### Setting the maximum atomic spin moment of Ba2ZrRuO6 (P4/mmm) through the pressure

Which pressure brings the maximum atomic spin moment of Ba2ZrRuO6 (P4/mmm) to 0.40 μB? We accept anything within 0.01 μB. To find out, we run PBEsol in the unnamed plane-wave code. The catch is that runs exist for 0, 1.5, 3, 4.5 and 6 GPa and for nothing in between.

At 0 GPa, the first run gives 0.44 μB.

With the extreme setting yielding an excessive value in the first run, the remaining candidates all lie on a single side. The subsequent calculation at 3 GPa returns 0.38 μB.

Use the last two points for a linear estimate. That gives about 2.0 GPa. The available setting nearest to it is 1.5 GPa, with 0.41 μB.

That result falls inside the tolerance. The search ends here, with three runs in total.